The task is to find the pressure at which TiO2 (P4_2/mnm) has a density of 4.24 g/cm³, within 0.01 g/cm³. The calculations use MACE-MPA-0 in MACE 0.3.16. Runs are possible only at 0, 2.5, 5 and 7.5 GPa.

A first calculation at 0 GPa yields 4.14 g/cm³.

So far the value is too low. It is known that pressure raises the density. This points to 5 GPa as the next setting. The result is 4.24 g/cm³.

This is within the tolerance of the target. The search ends with two runs in total.